## Matching a desired density within crystals that contain indium

We search 12 crystals that contain indium for a density of 9.43 g/cm³ within 0.10 g/cm³. The density of each candidate is calculated separately with revPBE+D3(BJ) in GPAW 26.7.0.

For all candidates, the mean atomic mass is known in advance, as listed below.

\begin{tabular}{lrr}
\hline
candidate & structure & mean atomic mass (u) \\
\hline
In2SeS & P-6m2 & 85.17 \\
AlInSbAs & Pmm2 & 84.62 \\
GaInSe2 & R3m & 85.62 \\
GaIn3AsN3 & Amm2 & 66.39 \\
InP & wurtzite & 72.90 \\
InAg & P4/mmm & 111.34 \\
AlInSbP & Pmm2 & 73.63 \\
In4SeS3 & P3m1 & 79.30 \\
InB3N4 & P3m1 & 25.41 \\
InAs & rock salt & 94.87 \\
Al3InN4 & P3m1 & 31.47 \\
In2AsP & P-4m2 & 83.88 \\
\hline
\end{tabular}

For crystals that contain indium, earlier results link the mean atomic mass to the density. Those with a higher mean atomic mass mostly have a higher density. The search makes use of this trend. The search starts with AlInSbAs, which gives 5.02 g/cm³. Since the value is too low, InAg is taken next for its higher mean atomic mass of 111.34 u. The result is 9.43 g/cm³. This crystal is the one that was sought. Its value matches the target of 9.43 g/cm³ within the tolerance.